# Which biaxial strain in the (001) plane sets the mean nearest-neighbour distance of Cd6Te3SeS2 (Cm) to a given value

Target: mean nearest-neighbour distance of Cd6Te3SeS2 (Cm) equal to 2.580 Å within 0.001 Å, varying biaxial strain in the (001) plane. Method LDA, code VASP. There are no runs outside -2, -1, 0, +1 and +2 %, so intermediate settings cannot be checked.

A first run at +2 % yields 2.607 Å. The last value is too high, and stretching a crystal usually moves its atoms apart. The next setting is therefore 0 %, with a result of 2.594 Å.

The last two runs, joined by a straight line, reach the target at roughly -2.2 %. At -2 %, the nearest possible setting, the result is 2.580 Å. This meets the target within the tolerance. Total: three runs.

Each run mentioned above is listed below, in the order it was performed.

```
strain (%)  mean nearest-neighbour distance (Å)
2                                         2.607
0                                         2.594
-2                                        2.580
```